Search over pressure for a specified minimum direct gap of SiGeO4 (P2_12_12)

At what pressure does SiGeO4 (P2_12_12) have a minimum direct gap of 2.858 eV, within 0.020 eV? This is determined by calculation, using PBE in VASP. The settings that can be calculated are 0, 2, 4 and 8 GPa. Values in between cannot be run.

We began at 4 GPa, which gives 3.076 eV. The result exceeds the target, but one run cannot show the trend. A second run at 2 GPa gives 2.974 eV. The last two runs, joined by a straight line, point to about −0.3 GPa. The run at 0 GPa, the nearest available, gives 2.869 eV. That is close enough to the target, and the search stops at this point.